At which biaxial strain in the (0001) plane does the mean nearest-neighbour distance of TiCo6Mo (P-6m2) come to 2.463 Å? We accept results within 0.003 Å. The calculations use r2SCAN in the unnamed code. The runs are limited to -2.4, -1.2, 0, +1.2 and +2.4 %.

The first run is at 0 %. It gives 2.442 Å. The result was too low, so the setting had to change. From physics, stretching a crystal usually moves its atoms apart. This points to +2.4 %, which gave 2.469 Å. The results at 0 % and +2.4 % are on either side of the target. We try +1.2 %, which lies between them. This gives 2.462 Å. This result is within the tolerance. The search took three runs in total. To reach exactly 2.463 Å, interpolation between the runs suggests a setting of about +1.37 %.